Question: at which share of Zn replaced by Cd does the longitudinal speed of sound of ZnS (zinc blende) reach 4.69 km/s, within 0.06 km/s? Calculations with PET-OMAD-S in UPET 0.3.1 are used to answer it. For this search, runs are limited to 0, 25, 50, 75 and 100 %.

Run 1 is made at 75 %. Result: 4.40 km/s.

Below target. To find the direction, the next run is made at 50 %, which gives 4.66 km/s. The result matches 4.69 km/s within the tolerance. The search ends here.